**Searching over biaxial strain in the (001) plane for a target volume per atom in NaLuO2 (I4_1/amd)**

At which biaxial strain in the (001) plane does the volume per atom of NaLuO2 (I4_1/amd) come to 13.20 Å³, within 0.02 Å³? I answered this with PET-OMat-S calculations in UPET. The settings are limited to 0, +0.75, +1.5 and +2.25 %, so any run has to use one of them.

My first run was at +1.5 %. It gave 13.09 Å³.

At this point the result was too low. It is known that stretching a crystal usually gives it more volume, and that told me which side to search on. The next setting was +2.25 %, with a result of 13.20 Å³.

Since this lies within the tolerance, no further runs were needed. The search took two runs in total.